Calculations with r2SCAN in GPAW were used to establish the pressure at which VPt (Pmma) attained a lattice parameter b of 2.682 Å, with a tolerance of 0.002 Å. The grid of settings comprised 0, 2.5, 5 and 10 GPa only.

The initial setting was 0 GPa, giving 2.687 Å. Because pressure usually shortens the lattice parameters, and the result up to that point was too high, 2.5 GPa was chosen next. It gave 2.679 Å. No setting met the tolerance. The target of 2.682 Å lay between the results for 0 GPa and 2.5 GPa, which are neighbouring settings, but neither result was close enough. The closer one was 2.5 GPa, with 2.679 Å. Linear interpolation between the two results placed the target at about 1.6 GPa.